Among 15 crystals of space group Cm, I looked for one with an effective hole mass of 1.42 mₑ, within 0.10 mₑ. I calculated the effective hole mass with LDA in SIESTA, one candidate at a time. I took the crystal structures as relaxed with r2SCAN and did not relax them again.

For reference, this table shows the band gap of each candidate from earlier calculations.

```
candidate    band gap (eV)
Y2In3BN6             0.635
Y2GaIn3N6            0.937
Zn6Se5S              1.386
Al2B3P2N3            0.773
Sc2AlInO6            3.366
Cd6SeS5              0.848
Mg2GeSnO4            1.742
MgZn2O3              1.578
Sc3InO6              3.356
Cd2SeS               0.712
Al2Ga2SiO8           3.336
GaAlN2               3.102
Al4Ga2Sb5As          0.424
Cd6Te4SeS            0.391
Mg6Se5S              2.629
```

In my earlier results for crystals of space group Cm, those with a larger band gap mostly also have a larger effective hole mass. I used this to guide the choice, but only within crystals of space group Cm.

I calculated Al2Ga2SiO8 first. The result was 3.51 mₑ. That is too high, so I moved to a crystal with a smaller band gap: Y2GaIn3N6, at 0.937 eV. It gave 1.48 mₑ. Since this result is within the tolerance, I stopped here. This is the crystal the search was for.